### A target formation energy among crystals of four elements

Using PBEsol in Quantum ESPRESSO, we calculate the formation energy of 16 crystals of four elements one at a time until one reaches -1.063 eV/atom, within 0.100 eV/atom. Each candidate has already had its mean nearest-neighbour distance calculated, and these earlier results are summarised below.

| candidate | structure | mean nearest-neighbour distance (Å) |
|---|---|---|
| Ca2TiRuO6 | I4/m | 2.0332 |
| Y2AlInN4 | P3m1 | 2.0823 |
| Ti2Mo2Si5Ge3 | Amm2 | 2.6245 |
| AlGa3As2P2 | Cm | 2.3818 |
| MnHgSeS | P3m1 | 2.4447 |
| Co4NiCu2Pt | P2/m | 2.4736 |
| LaSc6InN8 | C2/m | 2.2105 |
| GaBSbP | Pmm2 | 2.1444 |
| Ba2In2HgO6 | R-3m | 2.1223 |
| La4CrWO12 | Amm2 | 2.0186 |
| Sc2CuSO3 | P-6m2 | 2.0642 |
| Zn2Cd4Se3S3 | Pm | 2.4647 |
| AlB2SbP2 | I-4m2 | 2.1335 |
| MnFeNi5Ir | Pmm2 | 2.4732 |
| LaHfCoAu | Amm2 | 2.5677 |
| Al6As2PN3 | Cm | 2.0360 |

Within crystals of four elements, those with a larger mean nearest-neighbour distance have in earlier results mostly shown a higher formation energy, so the mean nearest-neighbour distance serves as a guide when choosing among the candidates.

The first candidate is AlB2SbP2, whose formation energy comes out at -0.017 eV/atom. Since the result is above the target, we turn to a crystal with a smaller mean nearest-neighbour distance, namely La4CrWO12 (2.0186 Å). It gives -2.898 eV/atom. Drawing a straight line through the last two results, we expect the target near a mean nearest-neighbour distance of 2.0918 Å. The closest remaining candidate is Y2AlInN4 (2.0823 Å), which yields -1.051 eV/atom. The search is thus finished after three runs, since this crystal is the one we set out to find.